Among 8 crystals of three elements, we search for one with a maximum zone-centre phonon frequency without LO shift of 177.54 cm⁻¹, within 6.00 cm⁻¹. Candidates are calculated one at a time with PBE+SOC in the unnamed code.

The candidates, with their known mean atomic mass:

<table>
<tr><th>candidate</th><th>mean atomic mass (u)</th></tr>
<tr><td>CsNaTe (P4/nmm)</td><td>94</td></tr>
<tr><td>NaCuTe (P4/nmm)</td><td>71</td></tr>
<tr><td>Zn2SeS (P3m1)</td><td>60</td></tr>
<tr><td>Cd2SeS (P3m1)</td><td>84</td></tr>
<tr><td>NaAuTe (P4/nmm)</td><td>116</td></tr>
<tr><td>NaAgTe (P4/nmm)</td><td>86</td></tr>
<tr><td>Ca2SeS (P-6m2)</td><td>48</td></tr>
<tr><td>NaLiTe (P4/nmm)</td><td>53</td></tr>
</table>

Earlier results for crystals of three elements show that those with a higher mean atomic mass mostly have a lower maximum zone-centre phonon frequency without LO shift, which guides the choice.

1. The maximum zone-centre phonon frequency without LO shift of NaLiTe, the first candidate, comes out as 348.22 cm⁻¹.
2. Too high, so we move to a higher mean atomic mass: CsNaTe, with 94 u, gives 176.59 cm⁻¹.

This is within tolerance of the target, 177.54 cm⁻¹, so this crystal is the one sought. The search took two runs.